**Determining the biaxial strain in the (0001) plane that yields a target density in ZnCdO2 (P3m1)**

This section seeks the biaxial strain in the (0001) plane for which ZnCdO2 (P3m1) attains a density of 6.195 g/cm³, allowing a deviation of 0.005 g/cm³. The density is calculated with PBE+D3(BJ) using SIESTA 5.4.2. Runs were possible at -1.5, -1, -0.5 and 0 % only, and the discussion below is confined to these settings.

A first run is made at 0 %, yielding 6.100 g/cm³. At −0.5 %, the calculation gives 6.131 g/cm³. This setting was selected because the preceding value was too low and because stretching a crystal usually lowers its density. A linear estimate based on the last two runs places the target near −1.53 %. The closest setting that can be used is −1.5 %, and there the result is 6.193 g/cm³. With this result, the target of 6.195 g/cm³ is met within the tolerance, and the search concludes after three runs.